The aim of this numerical experiment is to find, among 9 crystals that contain gold, one whose mean nearest-neighbour distance is 3.0180 Å within 0.0300 Å. The mean nearest-neighbour distance is calculated with PET-MAD-S 1.6 in UPET 0.3.1, one candidate at a time.

The table below gives the known mean atomic mass of all candidates.

```
candidate   structure  mean atomic mass (u)
CaCdAu2       Heusler                136.61
AlAuMo2O8          P2                 45.32
In3Ag7Au2        Amm2                124.46
MgAuPd2      P4_2/mmc                108.53
InAg2Au        P4/mmm                131.88
AgAuF4         I4/mcm                 63.47
Li4CuAuSb2        R3m                 66.47
ScAuC          P6_3mc                 84.65
Cu2AgAuSn2       I4mm                111.56
```

Earlier results for crystals that contain gold show that those with a higher mean atomic mass mostly also have a larger mean nearest-neighbour distance, and this guides the choice of the next candidate.

For MgAuPd2, with which the search opens, the result is 2.7235 Å. Since the result lies below the target, we turn to a crystal with a higher mean atomic mass, namely InAg2Au at 131.88 u. It gives 2.9161 Å. This is too low, so the next candidate should have a higher mean atomic mass. We choose CaCdAu2, whose mean atomic mass is 136.61 u, and obtain 3.0227 Å. After three runs, CaCdAu2 is found to meet the target of 3.0180 Å, with a value of 3.0227 Å.